Crystals that contain sodium screened by electronic permittivity

We search 9 crystals that contain sodium for a crystal whose electronic permittivity is 2.47 to within 0.10. Each candidate is calculated separately with PBEsol, using VASP 6.6.1.

From earlier calculations we already know the band gap of every candidate, as the following table shows.

| candidate | structure | band gap (eV) |
|---|---|---|
| NaLiH4N2 | Fdd2 | 2.181 |
| NaLiN2O6 | R-3 | 2.997 |
| Na3BS3 | C2/c | 2.474 |
| KNaTaNbO6 | Pmmm | 1.824 |
| NaSrSb | half-Heusler | 1.569 |
| NaI | CsCl type | 2.264 |
| KNaF2 | R-3m | 6.058 |
| NaYO2 | P6_3/mmc | 1.949 |
| NaYF4 | R-3m | 6.779 |

We can use a trend from earlier results for crystals that contain sodium: those with a larger band gap mostly show a lower electronic permittivity.

Na3BS3 is the first candidate. Its result is 3.81. The result lies above the target, so we pick NaLiN2O6, whose band gap of 2.997 eV is larger. Its result is 2.49. This crystal therefore meets the target of 2.47, and the search is complete.